### Matching a required surface energy within films with (001) faces that contain tellurium

We calculate the surface energy of 10 films with (001) faces that contain tellurium one by one with PET-MAD-S 1.6 in UPET 0.3.1 until one lands within 0.04 J/m² of 1.04 J/m². The following table gives the mean nearest-neighbour distance of the candidates, taken from earlier calculations.

```
candidate       crystal structure    film  mean nearest-neighbour distance (Å)
LaTe(001)               rock salt  12.8 Å                                3.192
Ru2Sb2TeS(001)               P2_1  12.0 Å                                2.456
Nb5Te4(001)                  I4/m   3.6 Å                                2.762
IrTe2(001)                   C2/m   8.8 Å                                2.596
RuTe2(001)                   Pa-3   6.4 Å                                2.589
Pb4TeSe2S(001)               C2/m  14.2 Å                                2.838
SnTeS(001)                  F-43m  16.9 Å                                2.681
PbTe(001)               rock salt  16.4 Å                                3.149
FeTe2(001)                   Pnnm   9.7 Å                                2.478
Ag2Te(001)                 P2_1/c  15.2 Å                                2.806
```

Among films with (001) faces that contain tellurium, those with a larger mean nearest-neighbour distance mostly have a lower surface energy, according to earlier results. We use this to choose the next candidate. Starting with SnTeS(001), we obtain 0.23 J/m². The value undershoots, so we select Ru2Sb2TeS(001), whose mean nearest-neighbour distance of 2.456 Å is smaller. This gives 1.59 J/m². From the last two results, a linear estimate gives a mean nearest-neighbour distance of about 2.547 Å. The closest candidate left is RuTe2(001) (2.589 Å), which gives 0.89 J/m². To raise the value, we pick a crystal with a smaller mean nearest-neighbour distance, FeTe2(001) at 2.478 Å. It gives 1.06 J/m². The result lies within the tolerance, so this is the crystal we look for, found after four runs.